We look for the biaxial strain in the (001) plane that gives TaWN2 (Cm) a density of 13.715 g/cm³, within 0.020 g/cm³. Each run is a MACE-MPA-0 calculation in MACE 0.3.16. Runs were possible at a fixed set of settings only. These were -1.6, -0.8, 0, +0.8 and +1.6 %.

At 0 %, the calculation gives 13.621 g/cm³.

The current value is too low. Here the physics helps, since stretching a crystal usually lowers its density. The next setting is therefore -0.8 %. It gives 13.714 g/cm³. That meets the target of 13.715 g/cm³, so the search is over.